### Finding the share of Ga replaced by Al that gives Ga2BP3 (Pm) a target formation energy

At which share of Ga replaced by Al does the formation energy of Ga2BP3 (Pm) come to -0.3003 eV/atom, within 0.0040 eV/atom? Calculations with SevenNet-0+D3(BJ) in SevenNet answer the question. For this question, the data set offers runs at 0, 25, 50, 75 and 100 % and nowhere else.

At 100 %, the first calculation yields -0.3407 eV/atom.

A value that is too low at the outermost setting leaves only one direction open. The search therefore tries 50 % next and obtains -0.2987 eV/atom. This lies within the tolerance, so the search stops.